**Search among films with (110) faces for a given surface energy**

Target: a surface energy of 0.601 J/m², within 0.070 J/m². Candidates: 9 films with (110) faces. Method: PBEsol in GPAW, one candidate at a time.

For each candidate, the mean nearest-neighbour distance is known from earlier calculations. The table shows these values.

```
candidate,crystal structure,film,mean nearest-neighbour distance (Å)
CuI(110),zinc blende,18.9 Å,2.56
MnFeNiPd(110),Pmm2,6.4 Å,2.48
BN(110),zinc blende,7.7 Å,1.51
CdTe(110),zinc blende,13.8 Å,2.77
ScS(110),rock salt,9.1 Å,2.51
Ru2SiGe(110),P4/mmm,4.2 Å,2.48
Li2AgGe(110),Heusler,4.4 Å,2.66
CsF(110),rock salt,4.3 Å,2.72
Ga4Pt(110),Ccce,5.0 Å,2.56
```

The choice follows a trend seen in earlier results for films with (110) faces. When the mean nearest-neighbour distance is larger, the surface energy is mostly lower.

We start with Ga4Pt(110). It gives 0.728 J/m². Too high. We pick a candidate with a larger mean nearest-neighbour distance, Li2AgGe(110) (2.66 Å). The result is 0.587 J/m². This is the crystal the search looked for.